Which of the crystals that contain oxygen meets a set band gap

Among 11 crystals that contain oxygen, we look for a band gap of 3.44 eV within 0.10 eV. Candidates are run one after another with PBE in Quantum ESPRESSO.

Below, each candidate is listed with its formation energy from earlier calculations.

| candidate | structure | formation energy (eV/atom) |
|---|---|---|
| LaTiTaO6 | P312 | -3.1690 |
| LiFePO4 | R-3 | -1.8621 |
| PbSb2O6 | R-3m | -1.2854 |
| Hf2AsClO2 | P2_1 | -2.2456 |
| LiNb2HO6 | R3 | -2.1476 |
| Na2VNiO4 | C2/m | -1.6638 |
| ScTaPb2O6 | Fm-3m | -2.3496 |
| HfIn2GeO7 | Cm | -2.0710 |
| TiZnBi2O6 | P4/mmm | -1.5391 |
| LaCrSO2 | P4/mmm | -1.9725 |
| Na2FeCoO4 | P-3m1 | -1.3085 |

Earlier results for crystals that contain oxygen show that those with a higher formation energy mostly have a smaller band gap. This guides the choice of candidates.

The first candidate is Na2FeCoO4, with a band gap of 0.00 eV. With the result too low, we turn to Hf2AsClO2, which has a lower formation energy (-2.2456 eV/atom). Result: 1.18 eV. Below target, so we choose a lower formation energy. LaTiTaO6 (-3.1690 eV/atom) gives 3.48 eV. With this result, the crystal that was looked for is found after three runs.